Target: a mean nearest-neighbour distance of 2.3442 Å for Si (diamond), within 0.0010 Å. Setting: biaxial strain in the (001) plane. Method: SCC-DFTB in DFTB+ 25.1. Calculations are available only at -2.25, -1.5, -0.75 and 0 %.

At 0 %, the result is 2.3640 Å. The value so far is too high. Since stretching a crystal usually moves its atoms apart, the next run uses -1.5 %. It gives 2.3507 Å. A straight line through the last two runs reaches the target at about -2.23 %. The nearest available setting is -2.25 %. It gives 2.3442 Å. This is within the tolerance of the target, so the search stops.